### Adjusting the biaxial strain in the (0001) plane to reach a set in-plane stress in GaP (wurtzite)

At which biaxial strain in the (0001) plane does the in-plane stress of GaP (wurtzite) come to 2.9 GPa, within 0.3 GPa? This was determined from LDA calculations performed in SIESTA 5.4.2. Runs are available at -1.5, -0.75, +0.75 and +1.5 % and at no other settings.

The search started at -0.75 %, where the value obtained was -1.6 GPa. The next setting, +0.75 %, was selected on physical grounds: the value so far was too low, and more stretching needs more tensile stress. This run gave 1.5 GPa.

A straight line through the last two points reaches the target at about +1.43 %. The nearest available setting is +1.5 %, which gave 2.9 GPa. With 2.9 GPa at +1.5 %, the target was met. In total, three runs were required.